To find the strain along [100] under uniaxial stress at which Ta3CN2 (C2/m) has a transverse strain of 0.15 % within 0.03 %, runs at several settings are calculated with PBEsol in VASP 6.6.1. Calculations are available only at -1, -0.5, +0.5 and +1 %.

The search begins at +0.5 %, which gives −0.15 %.

So far the value is too low. It is known that a crystal that is stretched in one direction usually shrinks across it, and this points to −0.5 % as the next setting. The calculation there gives 0.15 %. This meets the target of 0.15 % within the tolerance, which ends the search.